The question here is which of the 10 crystals of space group Pmm2 comes to a minimum optical phonon frequency of 109.25 cm⁻¹, to within 4.00 cm⁻¹. Calculations are done one candidate at a time, with PET-OMat-S in UPET.

The candidates and their bulk moduli, as obtained in earlier calculations, are as follows:

<table>
<tr><th>candidate</th><th>bulk modulus (GPa)</th></tr>
<tr><td>In2B2SbAs2P</td><td>72.01</td></tr>
<tr><td>TiV2WN4</td><td>330.96</td></tr>
<tr><td>Ti2VMoSi4</td><td>154.69</td></tr>
<tr><td>Ti3WSi4</td><td>154.67</td></tr>
<tr><td>CoPdSiGe</td><td>155.80</td></tr>
<tr><td>GaIn3Bi3As</td><td>33.73</td></tr>
<tr><td>CuPdSnBi</td><td>78.15</td></tr>
<tr><td>MnFe2Pd8Pt</td><td>151.77</td></tr>
<tr><td>Ga2InAuSb4</td><td>42.86</td></tr>
<tr><td>MnFeNi5Ru</td><td>171.03</td></tr>
</table>

The choice was guided by earlier results for crystals of space group Pmm2: where the bulk modulus is higher, the minimum optical phonon frequency is mostly higher as well. The search begins with GaIn3Bi3As, whose minimum optical phonon frequency comes out at 21.31 cm⁻¹. Too low. Moving to a higher bulk modulus, the search takes Ti3WSi4, at 154.67 GPa, which returns 121.68 cm⁻¹. Taking the last two results as points on a straight line places the target at a bulk modulus near 139.69 GPa. With 151.77 GPa, MnFe2Pd8Pt is the nearest remaining candidate. It gives 68.35 cm⁻¹. The search ended without a match. On the results gathered and the rule that guided the search, the wanted crystal should have a bulk modulus between 151.77 GPa and 154.67 GPa, but none of the untried candidates falls in that range. The closest result was that of Ti3WSi4, at 121.68 cm⁻¹.